The question addressed here is which of 13 sheets that contain gallium has an ionisation energy of 4.855 eV, within 0.050 eV. The ionisation energy is calculated with PBE in GPAW 26.7.0 for one candidate at a time.

For each of the candidates, the band gap is known from previous calculations, as summarised in the table that follows.

| candidate | band gap (eV) |
|---|---|
| AlGa2Se2S | 2.2 |
| Ga3In3Te2Se4 | 1.4 |
| GaIn3Te2SeS | 1.3 |
| Ga3Te2S | 1.7 |
| Ga4SeS5 | 2.1 |
| LiGaBr4 | 2.1 |
| GaI3 | 1.4 |
| GaSb3Te4Se2 | 0.6 |
| Ga3SeS2 | 2.1 |
| GaGeTe | 0.8 |
| Ga7InSe5S3 | 1.8 |
| ZnGa2Se4 | 0.3 |
| Ga3P2N | 0.8 |

Earlier results for sheets that contain gallium show that those with a larger band gap mostly have a higher ionisation energy, and this trend guides the choice of candidates.

The first candidate is LiGaBr4, and its ionisation energy is calculated to be 6.998 eV. With the value too high, the next choice is ZnGa2Se4, which has a smaller band gap of 0.3 eV and gives 4.852 eV. This crystal thus meets the target of 4.855 eV, which concludes the search.